### Search over strain along [110] under uniaxial stress for a target band gap in LaAlO3 (cubic perovskite)

The question addressed here is what strain along [110] under uniaxial stress gives LaAlO3 (cubic perovskite) a band gap of 3.199 eV, within 0.020 eV. It is answered by a sequence of LDA calculations in FLEUR. The structural parameters on which these values rest were obtained in an earlier relaxation with r2SCAN. Calculations are available only at the following settings: 0, +1, +2 and +3 %.

At 0 %, the initial calculation yields 3.430 eV.

At the extreme setting used first, the value was too high. This leaves only the settings on one side to be tried. The run at +2 % gives 3.206 eV. The result is within the tolerance, so no further run is needed. In total, two runs were made.